**Finding the biaxial strain in the (001) plane that gives CaSiO3 (cubic perovskite) a target minimum direct gap**

We search for the biaxial strain in the (001) plane that brings the minimum direct gap of CaSiO3 (cubic perovskite) to 7.04 eV within 0.02 eV, using HSE06 in VASP 6.6.1. Runs are available at -2.25, -1.5, -0.75 and 0 % and at no other setting.

A first calculation at 0 % gives 6.91 eV.

With the first run at an end setting already too low, the search continues in the one direction left open. It tries -0.75 % and obtains 7.04 eV. That meets the target of 7.04 eV within the tolerance, and the search stops after two runs.